Reaching a chosen maximum zone-centre vibration frequency in SiS2 (I-42d) by adjusting the share of S replaced by Te

Using VASP at the PBE level, we search for the share of S replaced by Te that brings the maximum zone-centre vibration frequency of SiS2 (I-42d) to 492.15 cm⁻¹ within 4.00 cm⁻¹. Runs are available at 0, 25, 50, 75 and 100 % and at no intermediate values.

The first run, at 25 %, gives 504.02 cm⁻¹. This is too high, and one run does not indicate the direction, so a second run at 0 % follows. It gives 526.01 cm⁻¹. Linear estimation from the last two points suggests about 38 %, so 50 % is run next, yielding 485.34 cm⁻¹. Since neither 25 % nor 50 % gives a result within the tolerance, no setting is found, even though these neighbours bracket the target of 492.15 cm⁻¹. The closest is 50 %, at 485.34 cm⁻¹. By linear interpolation, the target corresponds to about 41 %.